For Al3CoNiCu (Amm2), the shear strain between [100] and [001] is varied until the mean nearest-neighbour distance comes within 0.0020 Å of 2.4422 Å. All runs use PET-MAD-S 1.6 in UPET. The choice of setting is limited to 0, +1.5, +3 and +4.5 %.

The first calculation is done at +4.5 %. It gives 2.4265 Å. The first run sat at the edge of the available settings. It came out too low. Settings on only one side are left to try. The run with +1.5 % gives 2.4552 Å. By a straight line through the last two results, the target lies at about +2.9 %. +3 % is the nearest setting that can be used. It gives 2.4414 Å. This is within the tolerance of the target. The search ends.